Finding the biaxial strain in the (100) plane that gives Sc2AlN3 (C2/c) a wanted volume per atom

We want the volume per atom of Sc2AlN3 (C2/c) to come to 10.49 Å³, within 0.01 Å³, by changing the biaxial strain in the (100) plane. Calculations with PBEsol in VASP 6.6.1 show when it does. Only the settings 0, +0.5, +1 and +1.5 % are available for runs.

Start with 0 %: the result is 10.33 Å³.

The value is too low. Since stretching a crystal usually gives it more volume, the next setting to try is +1 %, which gives 10.49 Å³. This is within the tolerance, so the search stops here.